Screening crystals of space group Fm-3m that contain fluorine for refractive index

Among 16 crystals of space group Fm-3m that contain fluorine, one with a refractive index of 1.560, to within 0.010, is sought. Each candidate is calculated in turn with r2SCAN in the unnamed code. Below is the band gap of each candidate, taken from earlier calculations.

| candidate | band gap (eV) |
|---|---|
| In2SiF6 | 4.08 |
| Cs2SnF6 | 6.78 |
| SiF3 | 4.64 |
| CaSiF6 | 8.33 |
| CaSnF6 | 6.67 |
| CaTiF6 | 5.39 |
| Cs2GeF6 | 7.37 |
| Cs3AlF6 | 7.39 |
| Cs2YAgF6 | 3.89 |
| Cs2SiF6 | 8.09 |
| Cs2PtF6 | 3.35 |
| PbF3 | 2.42 |
| SnF3 | 3.38 |
| K2SiF6 | 8.60 |
| K2NaAlF6 | 8.19 |
| CaHfF6 | 8.25 |

For crystals of space group Fm-3m that contain fluorine, earlier results link the band gap to the refractive index: where the band gap is larger, the refractive index is mostly lower. The choice of candidates follows this.

The first candidate is Cs2GeF6, with a refractive index of 1.419.

This is too low, so a crystal with a smaller band gap is next: SiF3, at 4.64 eV. It gives 1.518.

Linear estimation places the target at a band gap near 3.48 eV. Among the candidates left, SnF3 lies nearest, at 3.38 eV, and its result is 1.555.

The search ends with this crystal, which meets the target of 1.560 after three runs.